## Finding the biaxial strain in the (0001) plane that gives FeCoSi4 (R-3m) a target in-plane stress

For FeCoSi4 (R-3m), we search for the biaxial strain in the (0001) plane that gives an in-plane stress of -6.143 GPa within 0.600 GPa, using MACE-MPA-0 in MACE. The data set contains runs at -2.4, -1.2, +1.2 and +2.4 % only.

The first run, at -1.2 %, gives -3.358 GPa. The value so far is too high. Since more stretching needs more tensile stress, the search moves to -2.4 %, which gives -6.355 GPa. This value falls within the tolerance of the target, so the search ends here after two runs.